The task is to pick from 10 crystals of space group P2/m one whose shear modulus is 56.34 GPa, to within 3.00 GPa. I run SevenNet-l3i5 calculations in SevenNet for one candidate after another.

I start from the mean nearest-neighbour distances found in earlier calculations, listed here for each candidate.

\begin{tabular}{lr}
\hline
candidate & mean nearest-neighbour distance (Å) \\
\hline
FeCo2Pt & 2.59 \\
HfV2MoN4 & 2.14 \\
Al7Co5Pt2 & 2.46 \\
YSc2AlN4 & 2.23 \\
TiMo3 & 2.69 \\
Sc2AlInN4 & 2.19 \\
FeCo2Ni & 2.50 \\
FeCo2Pd & 2.59 \\
GaInSe2 & 2.83 \\
Sc2AlIn3N6 & 2.22 \\
\hline
\end{tabular}

Earlier results for crystals of space group P2/m show that those with a larger mean nearest-neighbour distance mostly have a lower shear modulus. I use this to choose the next candidate. The first candidate is GaInSe2. Its shear modulus is 20.11 GPa. The result is below the target. Next I try Al7Co5Pt2, whose mean nearest-neighbour distance is smaller (2.46 Å), and obtain 54.74 GPa. This is the crystal I was looking for, found after two runs.